The question addressed here is at which pressure the lattice parameter a of ZrTiO4 (P-4m2) comes to 3.4704 Å, allowing a deviation of 0.0020 Å. Calculations with PBEsol, run in VASP, are used to answer it. Because runs are possible only at 0, 2.5, 5 and 10 GPa, any setting outside this list lies beyond what the data set can address.

The search begins at 0 GPa, where the result is 3.4826 Å. The result up to here was too high. Given that pressure usually shortens the lattice parameters, the appropriate next setting was 5 GPa, and it gave 3.4610 Å. Drawing a straight line through the two most recent results puts the target at about 2.8 GPa. The closest setting that can be used is 2.5 GPa, which gives 3.4715 Å. This is within the tolerance of the target, so the search ended here after three runs.

The runs described above are summarised in the table that follows, listed in the order in which they were run.

| pressure (GPa) | a (Å) |
|---|---|
| 0 | 3.4826 |
| 5 | 3.4610 |
| 2.5 | 3.4715 |